To find which of 12 crystals of space group Fm-3m reaches a volume per atom of 13.81 Å³ within 1.00 Å³, the candidates are calculated in turn with PBE in VASP 6.6.1. The search is guided by the mean atomic mass, which is known for each candidate and listed here.

| candidate | mean atomic mass (u) |
|---|---|
| Co3Bi | 96 |
| YNb3N6 | 45 |
| MoH3 | 25 |
| Rb2ZnGaC6N6 | 29 |
| NiGe3 | 69 |
| Sr3Hf | 110 |
| MgTl2PtC6N6 | 49 |
| WI6 | 135 |
| Na3H8 | 7 |
| Ba2SnF6 | 56 |
| Cu6O | 57 |
| B | 11 |

Earlier results for crystals of space group Fm-3m show that those with a higher mean atomic mass mostly have a larger volume per atom. The next candidate is chosen with this in mind.

For the first candidate, NiGe3, the calculation gives 16.51 Å³. Because the value is too high, the search turns to Cu6O, which has a lower mean atomic mass (57 u). The calculation gives 14.91 Å³. From the last two points, a straight line predicts a mean atomic mass of roughly 49 u. The nearest remaining crystal is MgTl2PtC6N6, with 49 u. It yields 20.14 Å³. The value for MgTl2PtC6N6 went in the wrong direction, despite what the mean atomic mass suggested. The mean atomic mass alone does not fix the result, so the search carries on. Since the value is too high, a candidate with a lower mean atomic mass is chosen next. This is MoH3, whose mean atomic mass is 25 u, and its result is 5.75 Å³. By a straight line through the two latest results, the target lies near a mean atomic mass of 38 u. So next is YNb3N6, at 45 u: 13.77 Å³. This value matches 13.81 Å³ within the tolerance, so this crystal is the one that was looked for.